**Finding the strain along [100] under uniaxial stress that gives Au4Pb2SbP3 (Cm) a target uniaxial stress**

The aim is to find the strain along [100] under uniaxial stress at which Au4Pb2SbP3 (Cm) has a uniaxial stress of -1.19 GPa (tolerance 0.20 GPa). Calculations were run with PET-MAD-S 1.6 in UPET. The available settings are limited to -2, -1, +1 and +2 %.

The search begins at +2 %, which yields 2.11 GPa.

It is known that more stretching needs more tensile stress. As the value at this point was too high, -1 % was chosen next and returned -1.09 GPa. As this is close enough to the target of -1.19 GPa, no further runs were needed.